**Dependence of the strain normal to the plane of Ga5InSbAs5 (P3m1) on biaxial strain in the (0001) plane**

For Ga5InSbAs5 (P3m1), the aim is a strain normal to the plane of 1.4 % within 0.1 %, reached by varying the biaxial strain in the (0001) plane. The runs use GFN1-xTB in tblite. Runs can be carried out at -2.4, -1.2, +1.2 and +2.4 %, and at no other setting.

A first calculation at +2.4 % yields -1.2 %. It is known that a crystal that is stretched in a plane usually gets thinner across it. As the result so far is too low, the search moves to +1.2 %, where the value is -0.6 %.

By a linear estimate through the last two points, the target lies at about -2.8 %. The next run therefore uses -2.4 % and gives 1.4 %. With the result inside the tolerance, the search is complete after three runs.